Which of 13 films that contain potassium has an ionisation energy of 6.7 eV, within 0.2 eV? We calculate the ionisation energy with HSE06@PBE in GPAW, one candidate at a time. Before these calculations, we relax the crystal structures with r2SCAN.

Previous calculations provide the band gap of all candidates, and the following table summarizes them.

```
candidate      crystal structure    film  band gap (eV)
KAsF6(11-20)                 R-3   3.7 Å            8.4
K4HfCS6(010)                Imm2   5.7 Å            2.9
KNaTe(001)                  Pnma   9.2 Å            2.5
K5Br2Cl3(100)               C2/m   6.6 Å            4.4
K2PtBr6(111)               Fm-3m   5.8 Å            2.6
CsKF2(110)                P4/mmm   5.7 Å            6.1
KBiS2(10-10)                R-3m   7.2 Å            1.1
KHgSe(001)                  C2/m  14.5 Å            1.4
KClO3(11-20)                 R3m  14.3 Å            6.7
KAuS(100)                   Cmcm  15.7 Å            3.0
KAgBr2(10-10)              P-3m1   3.7 Å            3.6
KSb2(010)                   C2/m   6.3 Å            0.2
K2PtC2(11-20)              P-3m1   5.2 Å            1.4
```

For films that contain potassium, previous results indicate that band gap and ionisation energy mostly rise together, so that a larger band gap points to a higher ionisation energy. This serves as a guide in the search.

A first calculation, for KSb2(010), returns 2.5 eV. We are below the target and move to K5Br2Cl3(100), whose band gap of 4.4 eV is larger. This gives 6.3 eV. This result is too low, so we turn to a crystal with a larger band gap: CsKF2(110), whose band gap is 6.1 eV. It gives 6.8 eV. This is the crystal the search looks for, and the search ends after three runs.